### Locating the biaxial strain in the (001) plane at which Si3Ge3N8 (Pm) attains a target strain normal to the plane

We determine the biaxial strain in the (001) plane at which the strain normal to the plane of Si3Ge3N8 (Pm) reaches 0.5 % within 0.1 %, using r2SCAN calculations in VASP. Calculations are available only at the following settings: -1.6, -0.8, +0.8 and +1.6 %.

The first run, at +0.8 %, gives −0.6 %.

It is known that a crystal that is stretched in a plane usually gets thinner across it. As the value so far is too low, the search moves to −0.8 %, which gives 0.6 %. With 0.6 % at −0.8 %, the search ends after two runs.